Finding a target bulk modulus among crystals of space group Pm

This search looks for a crystal with a bulk modulus of 255.1 GPa, within 5.0 GPa, among 8 crystals of space group Pm. Each candidate in turn gets a MACE-MPA-0 calculation in MACE.

Earlier calculations give the volume per atom of each candidate, as listed below.

```
candidate,volume per atom (Å³)
MnFe2PtB4,8.630
Ta2VCN2,10.887
Mg2Hg2TeSe3,30.599
Nb3MoSi4,15.069
VCo4W3P4,11.829
Ti3IrSi4,14.277
Zr2TiMoSi4,16.058
Ti2CoPdSi4,14.586
```

The search draws on earlier results for crystals of space group Pm, which show that a larger volume per atom mostly comes with a lower bulk modulus.

1. The first candidate is Mg2Hg2TeSe3, with a bulk modulus of 39.5 GPa.
2. Since the value is too low, the next choice is Ta2VCN2, with a smaller volume per atom of 10.887 Å³. The calculation returns 215.1 GPa.
3. To bring the result up toward the target, we choose a smaller volume per atom: MnFe2PtB4 with 8.630 Å³, giving 252.2 GPa.

This crystal matches the target of 255.1 GPa, so no further candidate is needed.